To establish the biaxial strain in the (0001) plane at which the in-plane stress of ZrTiNb2N4 (R3m) equaled -5.1 GPa to within 0.9 GPa, a series of r2SCAN calculations was run in VASP. Only the settings -2, -1, +1 and +2 % were available for the calculations.

The first run, at +2 %, gave 9.0 GPa. Because more stretching needs more tensile stress and the last result was too high, the search proceeded to +1 %. This run gave 4.6 GPa. Drawing a straight line through the last two points gave an estimate of about -1.2 %. The nearest available setting was -1 %, which gave -4.6 GPa. The result was accordingly accepted as matching the target of -5.1 GPa, and the search was stopped.